Calculations at the PET-OMAD-S level in UPET 0.3.1 are used here to find at which biaxial strain in the (001) plane the density of Ta3NbC4 (C2/m) equals 12.78 g/cm³, within 0.02 g/cm³. We can run the calculations at 0, +1, +2 and +3 %, and at no other settings.

Starting at 0 %, the calculation gives 12.94 g/cm³. So far the result is too high. It is known that stretching a crystal usually lowers its density. Following this, the search moves to +1 % and obtains 12.79 g/cm³. Being within the tolerance, this result concludes the search.